The question is which of 12 crystals of space group P-4m2 comes within 6.0 cm⁻¹ of a minimum optical phonon frequency of 80.9 cm⁻¹. Calculations with PET-MAD-S 1.6 in UPET check one candidate at a time.

The bulk modulus of each candidate is known from earlier calculations and appears below.

| candidate | bulk modulus (GPa) |
|---|---|
| Al3Ga3Cd2 | 67.3 |
| Zr2CuAuSi4 | 122.1 |
| In5TlBi6 | 32.6 |
| Hf2CuAuSi4 | 128.7 |
| GeSn2Pb | 43.2 |
| TiSnC2 | 147.2 |
| ReW7 | 251.2 |
| In2BiAs | 54.1 |
| Ba2Hf2H3N3 | 105.1 |
| In3AgSb2Te2 | 42.3 |
| Ti2CuAuSi4 | 117.7 |
| TaSiC2 | 207.9 |

For crystals of space group P-4m2, earlier results link a higher bulk modulus to a higher minimum optical phonon frequency in most cases. The search uses this to pick candidates.

For Al3Ga3Cd2, the first candidate, the calculation gives 43.7 cm⁻¹. The result stays under the target. The next candidate, Ba2Hf2H3N3, has a higher bulk modulus (105.1 GPa) and gives 81.2 cm⁻¹. The result for Ba2Hf2H3N3 comes out at 81.2 cm⁻¹, close enough to 80.9 cm⁻¹, and ends the search.